This section determines the biaxial strain in the (001) plane at which Al5Ag3 (P4/mmm) has a density of 5.679 g/cm³, within 0.010 g/cm³, using r2SCAN in VASP 6.6.1. Only the following settings are available for the runs: 0, +1, +2 and +3 %.

At +3 %, the first run gives 5.553 g/cm³. So far the value is too low. Since stretching a crystal usually lowers its density, the next setting lies on the side that corrects this, and +2 % gives 5.612 g/cm³.

From a linear estimate through the last two runs, the target lies at about +0.9 %. The closest setting, +1 %, gives 5.676 g/cm³. Since the result falls within the tolerance of the target, the search ends.